This entry finds the biaxial strain in the (11-20) plane at which the density of Cu (hcp) reaches 8.845 g/cm³, within 0.020 g/cm³. Calculations with MEAM in LAMMPS supply each value. Only the settings 0, +1, +2 and +3 % are available for this search.

Starting at +3 %, the calculation gives 8.607 g/cm³. So far the result is too low, and stretching a crystal usually lowers its density. The next run therefore uses +2 % and yields 8.725 g/cm³. A straight line through the last two runs reaches the target at about +1.0 %. The nearest available setting is +1 %, and it gives 8.836 g/cm³. The value falls within the tolerance of the target, which ends the search.